At which biaxial strain in the (100) plane does the density of Mg2CdO3 (C2/m) come to 5.383 g/cm³, within 0.009 g/cm³? We find out with PET-OMAD-S in UPET. Only a fixed set of settings is available: -1.5, -0.75, 0, +0.75 and +1.5 %.

Run one uses 0 % and yields 5.426 g/cm³.
Our current result is too high. Because stretching a crystal usually lowers its density, we choose +1.5 % next. That run gives 5.332 g/cm³.
A straight line through the last two runs reaches the target at about +0.69 %. The nearest available setting is +0.75 %. It gives 5.379 g/cm³.
We are within the tolerance now, and the search stops after three runs.